### Which of the crystals of four elements has the desired mean nearest-neighbour distance?

To find a mean nearest-neighbour distance of 2.16 Å, within 0.02 Å, among 10 crystals of four elements, I ran PBE+D3(BJ) calculations in VASP for one candidate after another. Each candidate's mean atomic mass, which was available beforehand, is given below.

```
candidate,structure,mean atomic mass (u)
SiSnSe3S,P3m1,69.3
Ga2B3PN4,R3m,25.9
HfTa2MoSe8,P3m1,105.7
In2BiSbTe6,Cm,132.6
SbAsPN,P3m1,60.4
GaCuIBr3,Cm,83.3
YAuH2F2,R3m,54.3
VTlP2Br2,P-6m2,79.5
Ti2NbMoS8,P3m1,45.1
GaInSbAs,P3m1,95.3
```

For crystals of four elements, previous results indicate that the mean atomic mass and the mean nearest-neighbour distance tend to rise together: where the mean atomic mass is higher, the mean nearest-neighbour distance is mostly larger as well. This informs the order of candidates.

For the first candidate, GaInSbAs, the mean nearest-neighbour distance comes out as 2.61 Å. The value is too high. Moving to a lower mean atomic mass, the next candidate was YAuH2F2, with 54.3 u, and it gave 2.07 Å. A linear estimate from the last two points places the target near a mean atomic mass of 61.1 u. The closest remaining candidate is SbAsPN, at 60.4 u, which yielded 2.29 Å. I have to report that the search did not turn up the crystal. From the data collected so far, and following the selection rule, its mean atomic mass ought to lie between 54.3 u and 60.4 u. No candidate that has not yet been tried sits in that window. For reference, the closest result was 2.07 Å for YAuH2F2.